**A hunt through crystals of space group P3m1 for a given density**

Can one of 10 crystals of space group P3m1 reach a density of 3.8 g/cm³? A match within 0.1 g/cm³ counts. We test candidates one after another with PET-OMat-S+D3(BJ), run in UPET. One property is known from the start: the mean atomic mass. The table lists it for every candidate.

```
candidate	mean atomic mass (u)
Ga3InTe4	104.30
Zn2TeSe	84.33
Ga2TeSe	86.50
B2SbAs	54.58
In2TeSe	109.05
MoTeSe	100.84
Al5GaN6	24.06
Al2TeSe	65.13
YScO3	36.37
Ga5InSb3As3	87.79
```

Earlier results give a useful hint, at least for crystals of space group P3m1. The mean atomic masses and densities mostly move together. So a candidate with a higher mean atomic mass likely has a higher density. For MoTeSe, the first candidate, the density is 7.6 g/cm³. To bring the value down, we need a lower mean atomic mass. Al5GaN6 has 24.06 u and gives 3.8 g/cm³. So the search has found its crystal. It took two runs.